## Finding the strain along [11-20] under uniaxial stress that gives ScGaO3 (R-3) the wanted transverse strain

This search looks for the strain along [11-20] under uniaxial stress at which the transverse strain of ScGaO3 (R-3) equals -0.23 %, with a tolerance of 0.05 %. The calculations are done with PET-OMat-S in UPET. Only the settings -1.5, -0.75, +0.75 and +1.5 % can be computed.

Run one is made at +1.5 % and gives -0.48 %. It is established that a crystal that is stretched in one direction usually shrinks across it. With the value so far too low, the search continues at -0.75 %. The result is 0.26 %.

A straight line through the last two runs reaches the target at about +0.74 %. The nearest available setting is +0.75 %, which gives -0.25 %. With the target at -0.23 %, the result falls within the tolerance. The search therefore stops.

The runs described above are listed below in the order in which they were made.

| strain (%) | transverse strain (%) |
|---|---|
| 1.5 | -0.48 |
| -0.75 | 0.26 |
| 0.75 | -0.25 |